### Search over strain along [001] under uniaxial stress for a target volume per atom in Na2MnCl4 (Pbam)

Search log for Na2MnCl4 (Pbam): which strain along [001] under uniaxial stress gives a volume per atom of 23.059 Å³, with a tolerance of 0.030 Å³? Each point is a PBE calculation in VASP. Runs can be done at -3, -1.5, 0, +1.5 and +3 % only.

Starting point 0 % yields 23.214 Å³.

With the value too high and the fact that stretching a crystal usually gives it more volume, -3 % is the next setting to run. It yields 22.932 Å³.

Drawing a straight line through the two latest results puts the target at about -1.6 %, so -1.5 % is used as the nearest available setting. Result: 23.078 Å³.

That meets the target: -1.5 % gives 23.078 Å³, after three runs in total.